Which biaxial strain in the (0001) plane brings the mean nearest-neighbour distance of ScAuGe (P6_3mc) to 2.692 Å, within 0.002 Å? Calculations with PBE, done in CP2K 2026.2, settle this. Runs are possible only at -1, -0.5, 0, +0.5 and +1 %.

First run at 0 %. Result: 2.695 Å. The value so far is too high. Since stretching a crystal usually moves its atoms apart, the next setting is −1 %. It gives 2.677 Å.

Since the target lies between the results at −1 % and 0 %, the next run is at −0.5 %. It gives 2.686 Å. No setting meets the tolerance. The neighbouring settings −0.5 % and 0 % give results on either side of 2.692 Å. Neither is close enough. The closest is 0 %, with 2.695 Å. A straight line between the two results reaches 2.692 Å at about −0.17 %.